Search over pressure for a chosen volume per atom of ZnSe (zinc blende)

This search looks for the pressure that brings the volume per atom of ZnSe (zinc blende) to 22.08 Å³, to within 0.05 Å³, using Stillinger-Weber calculations in LAMMPS. Calculations can be performed at 0, 1, 2 and 3 GPa only.

A first calculation at 0 GPa gives 22.77 Å³.

The result is too high, and because pressure lowers the volume per atom, the search moves to 2 GPa. This run gives 22.09 Å³.

The result matches the target 22.08 Å³ within the tolerance, so no further runs are needed.